Which of 15 crystals of space group P3m1 has a Fermi velocity of 7.499 ×10⁵ m/s, within 0.300 ×10⁵ m/s? To answer this, the Fermi velocity of one candidate after another is calculated with SCAN in VASP 6.6.1.

For each candidate, the volume per atom has been computed before. The following table lists these values.

```
candidate  volume per atom (Å³)
InAg                       20.8
ZrWGe                      18.4
NbVB                       13.0
Ge3C                       17.3
EuSiN2                     13.5
ZrWN                       13.9
EuSnN2                     17.8
InNiAuSn                   19.1
NiPtRu2                    13.1
NbWMo                      16.3
NiAuSnSb                   19.4
GeSn2Pb                    33.2
TaNbC                      13.8
TaWN2                      12.2
EuGeN2                     15.6
```

Among crystals of space group P3m1, a larger volume per atom has mostly gone together with a higher Fermi velocity in earlier results, and the search uses this as a guide.

The first candidate is NiPtRu2, and its Fermi velocity comes out as 3.433 ×10⁵ m/s.

As the result falls short of the target, we turn to a crystal with a larger volume per atom, namely InAg (20.8 Å³), which yields 9.868 ×10⁵ m/s.

A straight line through the last two results puts the target at a volume per atom of about 18.0 Å³. Of the candidates left, EuSnN2 (17.8 Å³) comes nearest, and it gave 0.933 ×10⁵ m/s.

A straight line through the last two results puts the target at a volume per atom of about 20.0 Å³. Of the crystals left, NiAuSnSb comes nearest (19.4 Å³), and it gives 7.607 ×10⁵ m/s.

The result falls within the tolerance, so this crystal is the one sought, found after four runs.